### Choosing the share of P replaced by C for MoP (WC type) to reach a set Debye temperature

The target is a Debye temperature of 610.6 K for MoP (WC type), to within 2.0 K. Runs with r2SCAN in VASP 6.6.1 at different values of the share of P replaced by C are used to locate it. We were able to run the calculations at 0, 33.3, 66.7 and 100 %, and at no other settings.

The initial setting is 0 %, and it gives 604.7 K. The starting setting was at one end of the range, and the value it produced is too low. This leaves only settings on one side to try. We therefore continue with 66.7 %, which yields 694.0 K. The values at 0 % and 66.7 % lie on opposite sides of the target, so 33.3 % is chosen next. The result is 610.4 K. This is within the tolerance of the target, so the search ends here.